Let's find the pressure at which the density of Tl4Pt (Im-3m) hits 12.29 g/cm³, within 0.04 g/cm³. We use UPET with PET-OMAD-S for each run. Keep in mind that runs are possible only at 0, 1, 2, 3 and 4 GPa, and at no other setting.

We begin at 0 GPa, which gives 12.07 g/cm³.

The result is too low. It helps to recall that pressure raises the density. Following that, we try 1 GPa, which gives 12.29 g/cm³.

That is within the tolerance, and the search stops after two runs.